The task is to find which of 11 crystals that contain germanium has an elastic constant C11 of 77.57 GPa, within 10.00 GPa. For this, the elastic constant C11 of one candidate after another is calculated with SevenNet-l3i5, using SevenNet.

Earlier calculations have provided the formation energy of all candidates. They are collected in the following table.

| candidate | formation energy (eV/atom) |
|---|---|
| Ge2SnPb (R3m) | 0.1101 |
| MnPtGe (P6_3/mmc) | −0.3353 |
| CoPd2RuGe2 (P-6m2) | −0.2062 |
| ThMn2Ge2 (I4/mmm) | −0.4960 |
| NiPdGe (P6_3/mmc) | −0.3791 |
| HfGeO3 (cubic perovskite) | −2.1263 |
| Ge4Sn5C (R3m) | 0.2944 |
| CuAu2Ge3 (P-3m1) | 0.0367 |
| TiPd4Ge (P-6m2) | −0.5549 |
| Zr2SiGeO8 (I-4) | −2.7540 |
| VCd2Ge (P4/mmm) | 0.2264 |

The choice of candidates can be guided by earlier results for crystals that contain germanium. In those, the elastic constant C11 was mostly lower when the formation energy was higher. First, CoPd2RuGe2 is calculated, and a value of 255.80 GPa is found. The result lies above the target. For this reason Ge4Sn5C is taken next, as its formation energy is higher (0.2944 eV/atom). A value of 80.27 GPa is obtained. With this crystal the target is reached, so no further candidates need to be calculated.